# Which biaxial strain in the (001) plane brings SiGeO4 (Cmmm) to the wanted density?

At which biaxial strain in the (001) plane does the density of SiGeO4 (Cmmm) come to 5.218 g/cm³, within 0.010 g/cm³? We run PBE calculations in GPAW 26.7.0 to find out. We restrict the search to -1.5, -0.75, 0, +0.75 and +1.5 %, since the setup allows runs at these settings only.

We begin with a run at 0 %, which gives 5.106 g/cm³. The result so far is too low. Since stretching a crystal usually lowers its density, the search moves to -0.75 %, which gives 5.161 g/cm³. Drawing a straight line through the last two results, we expect the target at about -1.53 %. The closest setting we can use is -1.5 %, which gives 5.216 g/cm³. This falls within the tolerance, which completes the search in three runs.